# Biaxial strain in the (11-20) plane and the density of GaBP2 (P3m1)

For GaBP2 (P3m1), the question is which biaxial strain in the (11-20) plane gives a density of 3.870 g/cm³ within 0.009 g/cm³. Each run is a PBEsol calculation in ABINIT. The entries for this crystal cover -1.6, -0.8, 0, +0.8 and +1.6 % and no other settings.

The search begins at 0 % with a result of 3.784 g/cm³. The last result is too low. As stretching a crystal usually lowers its density, the next candidate is −1.6 %, whose run gives 3.873 g/cm³. This satisfies the tolerance. No more settings are tried. Exactly 3.870 g/cm³ would lie at about −1.546 %, interpolated between the runs.